How share of Zr replaced by Sn controls the birefringence of ZrO2 (P4_2/nmc)

Calculations in the unnamed code with PBEsol are used here. They should find the share of Zr replaced by Sn at which ZrO2 (P4_2/nmc) reaches a birefringence of -0.101, within 0.003. Each run must use one of the listed settings. These are 0, 25, 50 and 75 %.

We start at 0 %. The result is -0.130. At the end of the range, the first run gave a value that is too low. That leaves settings on one side only. Next is 25 %, which gives -0.111. Still short of the target. Going further, to 75 %, gives -0.076. Draw a straight line through the last two results. It hits the target at about 39 %. We run the nearest setting, 50 %, and get -0.099. Close enough. The target of -0.101 is reached, and the search ends after four runs.

Here are the runs, in the order in which they were carried out.

```
share replaced (%),"birefringence, extraordinary less ordinary index"
0,-0.130
25,-0.111
75,-0.076
50,-0.099
```